### Target minimum direct gap of Ba2TaGaO6 (P4/mmm) and the corresponding biaxial strain in the (100) plane

We require the biaxial strain in the (100) plane that brings the minimum direct gap of Ba2TaGaO6 (P4/mmm) to 1.693 eV (tolerance 0.010 eV). Runs were made with the unnamed plane-wave code at the PBEsol level. Runs are limited to -1.2, 0, +1.2 and +2.4 %, and no intermediate settings are available.

We began at -1.2 %, which gives 1.608 eV. Starting from an extreme setting produced a value that is too low, so every remaining candidate lies on the opposite side. Running +1.2 % next yields 1.754 eV. Drawing a straight line through the two most recent results puts the target near +0.2 %. At 0 %, the closest available setting, the result is 1.696 eV. That is within tolerance. The required setting is 0 %, giving 1.696 eV against a target of 1.693 eV, found in three runs.